The minimum direct gap of crystals that contain oxygen: a targeted screening

Among 12 crystals that contain oxygen, we seek one whose minimum direct gap equals 2.303 eV within 0.200 eV, evaluating the candidates one after another with LDA in CP2K 2026.2. The crystal structures used here had been relaxed beforehand with a different method, r2SCAN. The table below gives the known mean atomic mass of each candidate.

```
candidate	structure	mean atomic mass (u)
Y2MgO4	I4/mmm	38.0
Y3GeN3O2	Fmm2	45.9
In2O3	Ia-3	55.5
La2CdNiO6	R-3	54.5
TiSnO3	Amm2	42.9
MgZrTiO5	Amm2	30.4
Cd2SnO4	Pbam	58.2
CsClO3	Pnma	43.3
MgO	rock salt	20.2
B6O	R-3m	11.6
MgZnO2	P-3m1	30.4
MgCd3O4	Amm2	53.2
```

Among crystals that contain oxygen, a higher mean atomic mass has mostly gone with a smaller minimum direct gap in earlier results, which helped direct the search.

For the first candidate, Y2MgO4, the calculation gives 3.082 eV. Since the result lies above the target, we turn to a crystal with a higher mean atomic mass, namely Y3GeN3O2 (45.9 u), which yields 2.331 eV. This crystal therefore meets the target of 2.303 eV, which completes the search after two runs.